The search is for a crystal among 13 films with (111) faces whose work function is 4.23 eV, within 0.05 eV. Candidates are calculated one at a time with PBEsol in the unnamed code. The mean nearest-neighbour distance of every candidate is known from previous calculations and is collected in the following table.

```
candidate       crystal structure                     film  mean nearest-neighbour distance (Å)
Mn4Ni4N(111)                    –   8 Å, Ni at the surface                               1.9866
GaFe3(111)             Cu3Au type                    6.2 Å                               2.4865
TaCo3(111)             Cu3Au type                    8.3 Å                               2.4736
In8Ag3Au(111)               Pm-3m                    3.8 Å                               2.7726
Sn(111)                       fcc                    5.6 Å                               3.1943
V7W2(111)                       –    8 Å, W at the surface                               2.4401
Nb5Cd9Pb6(111)                  –  12 Å, Pb at the surface                               2.9533
Mo(111)                         –  10 Å, Mo at the surface                               2.5632
TiPt3(111)             Cu3Au type                   11.3 Å                               2.6631
Cu9Ag6Au5(111)                  –  11 Å, Ag at the surface                               2.6143
Ni(111)                       fcc                   10.0 Å                               2.4312
NbCd3(111)             Cu3Au type                   12.2 Å                               2.9371
HfRh3(111)             Cu3Au type                    6.7 Å                               2.6990
```

Earlier results for films with (111) faces show that those with a larger mean nearest-neighbour distance mostly have a smaller work function. This relation guides the choice among the candidates. The first candidate is TaCo3(111), whose work function comes out as 5.00 eV. This is too high, so a crystal with a larger mean nearest-neighbour distance comes next: Nb5Cd9Pb6(111), with a mean nearest-neighbour distance of 2.9533 Å. It gives 3.97 eV. A straight line through the last two results suggests a mean nearest-neighbour distance near 2.8322 Å. In8Ag3Au(111), at 2.7726 Å, is the nearest remaining candidate and yields 4.22 eV. After three runs, In8Ag3Au(111) is found to meet the target, with 4.22 eV.